The question considered here is at which biaxial strain in the (100) plane the minimum direct gap of Ge2N2O (Imm2) reaches 4.617 eV, to within 0.020 eV. It is answered by calculations with HSE06@PBE in GPAW. These calculations start from structures that had been relaxed with PBEsol. Calculations can be performed only at the following settings: -1, 0, +1 and +2 %.

At 0 %, the starting point, the result is 4.505 eV.
The value falls short of the target. One run alone does not indicate the direction of change, so a further run follows at +1 %, giving 4.347 eV.
A straight line through the last two runs reaches the target at about −0.7 %. The nearest available setting is −1 %, which gives 4.618 eV.
It agrees with the target of 4.617 eV within the tolerance, which concludes the search.

For reference, every run is collected below in the order of execution.

```json
[
  {"strain (%)": 0, "minimum direct gap (eV)": 4.505},
  {"strain (%)": 1, "minimum direct gap (eV)": 4.347},
  {"strain (%)": -1, "minimum direct gap (eV)": 4.618}
]
```